The film height of TiSnSe4 (single layer) depends on the biaxial strain in its plane. We look for the setting that gives 2.972 Å, within 0.008 Å. Each run uses LDA in CP2K 2026.2. The runs exist for 0, +1.2, +2.4 and +4.8 %, and for no other settings.

We start at +1.2 %. The result is 3.089 Å.

Too high. To find the direction we need a second point. At +2.4 % the result is 3.052 Å.

Fit a straight line to the last two points. It predicts the target at about +5.0 %. At +4.8 %, the nearest setting, we obtain 2.974 Å.

We are within the tolerance now, and the search stops after three runs.